VWN2 (Imm2): setting the surface energy by thickness of a film with (100) faces

The question is which thickness of a film with (100) faces brings the surface energy of VWN2 (Imm2) to 3.17 J/m², within 0.01 J/m². Calculations with PBEsol in VASP answer it. The available settings are 4.2, 5.6, 7 and 8.4 Å. No others can be run.

Run one is at 5.6 Å. It gives 2.99 J/m².

Too low. A probe at 4.2 Å is needed to find the direction. It yields 3.16 J/m². The result lies within the tolerance. No further runs are needed.